## Adjustment of the density of Ga2CdS4 (I-4) through the share of Ga replaced by Al

Calculations with r2SCAN, performed in VASP, are used to find the share of Ga replaced by Al that brings the density of Ga2CdS4 (I-4) to 3.52 g/cm³ within 0.04 g/cm³. The set of settings for which runs are possible is limited to 0, 25, 50, 75 and 100 %.

Starting at 0 %, the calculation yields 3.95 g/cm³.

Since the value at the extreme setting used first was too high, the search was continued on the only remaining side, with 50 %. A value of 3.52 g/cm³ was obtained.

This result meets the target within the tolerance. The search was accordingly concluded, two runs having been made in all.